Search over strain along [100] under uniaxial stress for a target volume per atom of Ag2PbO2 (C2/c)

The aim is to find the strain along [100] under uniaxial stress at which Ag2PbO2 (C2/c) has a volume per atom of 17.67 Å³, within 0.01 Å³. Each run is a PET-MAD-S 1.6 calculation in UPET 0.3.1. No settings other than -3, -2, -1 and 0 % can be run.

Starting at -3 % gives 17.58 Å³.

Stretching a crystal usually gives it more volume. With the value too low, -1 % is the next setting, and it yields 17.63 Å³.

A linear estimate from the last two runs puts the target near +0.6 %. The next run is at 0 %, the closest setting available, and gives 17.67 Å³.

This matches the target within tolerance. Three runs in total.

All runs described above are listed below in the order in which they were made.

```
strain (%)  volume per atom (Å³)
-3                         17.58
-1                         17.63
0                          17.67
```